The search covered 10 crystals of space group Fm-3m, and the aim was a band gap of 2.284 eV, within 0.100 eV. The band gap was obtained for each candidate in turn with RPBE in PySCF 2.15.1. All structures used here had first been relaxed with PBEsol. The values of the mean atomic mass, known in advance for each candidate, are collected below.

| candidate | mean atomic mass (u) |
|---|---|
| Cs3Sb | 130.12 |
| Ba2TaBiS6 | 85.70 |
| Cs2LiMoF6 | 48.27 |
| SrTi2PbO6 | 48.65 |
| WMo3 | 117.92 |
| Ba2TaBiO6 | 76.06 |
| W3Mo | 161.87 |
| Rb2LiMoF6 | 38.78 |
| Li6Br3N | 29.54 |
| K2TaCl6 | 52.43 |

For crystals of space group Fm-3m, earlier work had found that the band gap tended to be smaller when the mean atomic mass was higher. This served as a guide in choosing candidates.

Starting with K2TaCl6, the calculation gave 0.000 eV.

The result fell short of the target, and a candidate with a lower mean atomic mass was chosen, Rb2LiMoF6 at 38.78 u. This gave 2.201 eV.

This result met the target of 2.284 eV within the tolerance, so the crystal sought had been identified after two runs.